Progress report: searching films with (100) faces for a chosen electron affinity

We are looking for a crystal among 11 films with (100) faces whose electron affinity is 3.310 eV, to within 0.070 eV. Each candidate is calculated with HSE06@PBE in GPAW 26.7.0, one after the other. The crystal structures were relaxed beforehand with PBEsol, a different method from the one used for these values. The table below lists the band gap of each candidate, taken from earlier calculations.

```
candidate	crystal structure	film	band gap (eV)
Pb5Te2Se3(100)	C2/m	12.7 Å	1.4
PbClF(100)	P4/nmm	10.2 Å	4.6
Al2O3(100)	C2/m	5.8 Å	6.0
Pb2SeS(100)	P4/nmm	6.4 Å	0.9
Zn5Te2Se3(100)	Imm2	6.2 Å	2.6
SiO2(100)	P4_12_12	5.0 Å	7.6
Al2GaAs3(100)	I-4m2	6.0 Å	0.9
KLaHf2O6(100)	I-42m	11.4 Å	5.5
AlGa4N5(100)	I-4	3.5 Å	1.5
In3AsP2(100)	I-4m2	8.4 Å	1.7
MgZnGe3O8(100)	–	10 Å, Zn at the surface	5.0
```

We let earlier results guide the search. For films with (100) faces, those with a larger band gap have mostly shown a smaller electron affinity.

1. A first run for Al2GaAs3(100) yields 4.771 eV.
2. Since the value is too high, we picked MgZnGe3O8(100), which has a larger band gap of 5.0 eV. The result is 3.263 eV.

This crystal is the one we were looking for, so the search stops here.